Question: at which pressure does the density of Sr2HfSnO6 (P4/mmm) reach 7.3 g/cm³, within 0.1 g/cm³? Calculations with PET-OMAD-S in UPET 0.3.1 answer it. Only the following settings are available: 0, 4, 8 and 16 GPa.

The search begins at 0 GPa, with a result of 7.0 g/cm³. Because pressure raises the density and the current value is too low, the next setting to try is 4 GPa. This yields 7.1 g/cm³.

The value moved toward the target but did not reach it. A run further on, at 8 GPa, gives 7.3 g/cm³. The result is close enough to the target 7.3 g/cm³. No further run is needed.